**The pressure needed for a given lattice parameter a of AlIn2Sb2As (Imm2)**

Calculations with PBE in VASP are used to find at which pressure the lattice parameter a of AlIn2Sb2As (Imm2) equals 4.38 Å, within 0.01 Å. Calculations are available only at 0, 1.5, 3 and 4.5 GPa.

Starting at 0 GPa, the result is 4.46 Å. So far the value is too high. It is known that pressure usually shortens the lattice parameters, and this points to 1.5 GPa as the next setting. The calculation there gives 4.42 Å. On a straight line through the last two runs, the target falls at roughly 3.0 GPa. The next run is therefore at 3 GPa, which gives 4.38 Å. This meets the target of 4.38 Å within the tolerance, which ends the search.